Finding the biaxial strain in the (010) plane at which TaNbIn2O8 (P2) reaches a target strain normal to the plane

The exercise asked at which biaxial strain in the (010) plane the strain normal to the plane of TaNbIn2O8 (P2) reached -0.909 %, within 0.200 %. Calculations with r2SCAN in the unnamed plane-wave code were used to answer it. Calculations were limited to the settings -1.5, -0.75, +0.75 and +1.5 %.

Starting at +1.5 %, we found -1.513 %. Given a value that was too low, and given that a crystal that is stretched in a plane usually gets thinner across it, the search moved to -0.75 %. The calculation returned 0.800 %.

From the last two runs, a linear estimate put the target at about +0.91 %. The nearest setting we could use was +0.75 %. It gave -0.772 %. This fell within the tolerance, so the search was complete after three runs.